Crystals of space group Cm: identification of a crystal with a specified Debye temperature

Among 17 crystals of space group Cm, a crystal with a Debye temperature of 168 K, within 20 K, was sought. The Debye temperature was calculated for one candidate at a time with PET-MAD-S 1.6 in UPET.

The table below lists the mean nearest-neighbour distance of each candidate as known from earlier calculations.

```
candidate,mean nearest-neighbour distance (Å)
Mg2ZnCdS4,2.406
Ga4Te2SeS3,2.371
HfTi5CN5,2.109
Hf2Ti2SeS7,2.455
Al2In4SbP5,2.486
Al5Ga3Sb4As4,2.524
Hg10TeSe8S,2.665
Si7Ge3Sn2,2.423
Al2GaAu3Te6,2.637
HfWN,2.119
In4BiSbP2,2.638
BaSrMg2,3.417
Ca2Mg4AsN3,2.261
Al3GaPN3,1.961
Al4As3P,2.419
In5SbAs3P,2.628
Y3ScGaInN6,2.238
```

Among crystals of space group Cm, a larger mean nearest-neighbour distance has mostly gone with a lower Debye temperature in earlier results, and the selection was made accordingly.

The first candidate is In5SbAs3P, with a Debye temperature of 231 K. Too high. Moving to a larger mean nearest-neighbour distance, the next candidate is Hg10TeSe8S (2.665 Å), which yields 139 K. Since the value falls short of the target, Al2GaAu3Te6 was taken next because of its smaller mean nearest-neighbour distance of 2.637 Å. The result is 158 K. This crystal meets the criterion, and the search stops here.